I want to find the strain along [0001] under uniaxial stress at which Nb3AlPtMo3 (R3) has a density of states near the Fermi level of 1.258 states/eV per atom, within 0.005 states/eV per atom. For this, I run PBE calculations in VASP. The set of settings I can compute is fixed to -2, -1, 0, +1 and +2 %, and no other setting can be checked.

I begin with a run at 0 % and obtain 1.231 states/eV per atom. The value is too low, but I do not yet know the direction. At -1 %, I obtain 1.198 states/eV per atom. The linear estimate from the last two runs is about +0.8 %. The closest setting is +1 %. It gives 1.256 states/eV per atom. The result lies within the tolerance. I end the search after three runs.

All runs described so far are summarized below in the order in which I carried them out.

| strain (%) | DOS within 0.2 eV of the Fermi level (states/eV per atom) |
|---|---|
| 0 | 1.231 |
| -1 | 1.198 |
| 1 | 1.256 |